Task: find the strain along [110] under uniaxial stress at which NaGe5 (P-42_1m) has a uniaxial stress of -1.469 GPa, give or take 0.300 GPa. Each run uses PBEsol in GPAW. The available settings are -2, -1, +1 and +2 %. No others can be run.

We start at +1 %. The result is 1.275 GPa. The current value is too high. It is known that more stretching needs more tensile stress. This points towards -1 %, which gives -1.358 GPa. That lies within the tolerance. The search is complete after two runs.